Using PBEsol in the unnamed code, the biaxial strain in the (110) plane is varied until the Fermi velocity of Li (fcc) lies within 0.008 ×10⁵ m/s of 7.948 ×10⁵ m/s. Runs are possible at 0, +1.2, +2.4 and +3.6 % only, so the answer has to be one of these settings.

A first run is made at +2.4 % and gives 8.054 ×10⁵ m/s. Since the value is above the target and a single run gives no direction, a second run follows at 0 %, giving 7.953 ×10⁵ m/s. This is within the tolerance, and the search ends after two runs.